# On the choice of strain along [100] under uniaxial stress for a specified mean nearest-neighbour distance in Al2Ga2BiAs3 (Pm)

The question is at which strain along [100] under uniaxial stress the mean nearest-neighbour distance of Al2Ga2BiAs3 (Pm) reaches 2.4872 Å, within 0.0004 Å. It is answered by calculations with PET-MAD-S 1.6+D3(BJ) in UPET. At settings other than -1, -0.5, 0, +0.5 and +1 %, no runs could be done.

The first run, at 0 %, gives 2.4851 Å.

It is known that stretching a crystal usually moves its atoms apart. With the current value too low, the search therefore moves to +1 %, where the result is 2.4888 Å.

Drawing a straight line through the two most recent results gives an estimate of about +0.57 %. At the nearest available setting, +0.5 %, the value is 2.4872 Å.

This result is close enough to the target of 2.4872 Å, so the search stops here, after three runs in total.

The runs are summarized below in the order in which they were performed.

```
strain (%)  mean nearest-neighbour distance (Å)
0                                        2.4851
1                                        2.4888
0.5                                      2.4872
```